At which pressure does the Debye temperature of NbP (I4_1md) reach 534 K, to within 2 K? Calculations with PET-OMAD-S in UPET are used to find out. Only the settings 0, 3, 6 and 12 GPa are available for calculation.

A first calculation at 3 GPa yields 508 K.

The value is too low. A single run cannot tell us in which direction to move, so we try 0 GPa next, which gives 499 K.

From the last two runs, a linear estimate places the target near 11.7 GPa. The run at 12 GPa, the nearest available, yields 535 K.

That is close enough to the target to count, and the search ends here.